**Which biaxial strain in the (001) plane gives WO3 (P-42_1m) the wanted minimum direct gap**

At which biaxial strain in the (001) plane does the minimum direct gap of WO3 (P-42_1m) reach 0.64 eV, within 0.05 eV? This is answered with PBE calculations in Quantum ESPRESSO. The accessible settings are limited to -2, -1, 0, +1 and +2 %, and no intermediate values can be run.

The search starts at 0 %, which gives 1.22 eV. This is too high, and one run does not show which way to go, so a second run is made at +1 %. It gives 1.50 eV.

Drawing a straight line through the last two results points to about −2.1 %. At −2 %, the nearest setting available, the result is 0.64 eV. That result lies within the tolerance, so the search stops here after three runs.